Sought here is the biaxial strain in the (001) plane that gives KTaO3 (cubic perovskite) a mean nearest-neighbour distance of 2.1689 Å within 0.0030 Å. The values come from r2SCAN in GPAW. Sampling is restricted to -2.4, -1.2, 0, +1.2 and +2.4 %, with nothing in between.

A first calculation at 0 % returns 2.1603 Å. The value so far is too low. Since stretching a crystal usually moves its atoms apart, the next run moves to +2.4 %, which gives 2.1778 Å.

A straight line through the last two runs reaches the target at about +1.2 %. The nearest available setting, +1.2 %, gives 2.1689 Å. The target of 2.1689 Å is met within the tolerance, and the search is complete after three runs.